## PtAs2 (Pa-3): reaching a target density by varying the share of Pt replaced by Ni

At which share of Pt replaced by Ni does the density of PtAs2 (Pa-3) reach 10.409 g/cm³, within 0.200 g/cm³? We answer this with calculations using PET-OMat-S in UPET. Settings in between cannot be run. The allowed settings are 0, 25, 50, 75 and 100 %.

The first setting tried is 75 %. It yields 8.003 g/cm³. This value is too low. One run does not show which way to go. So we make a second run at 25 %. It gives 9.559 g/cm³.

The direction was right, but the step was too small. The next run is at 0 %. The result is 10.282 g/cm³. The result agrees with 10.409 g/cm³ within the tolerance. The search ends after three runs.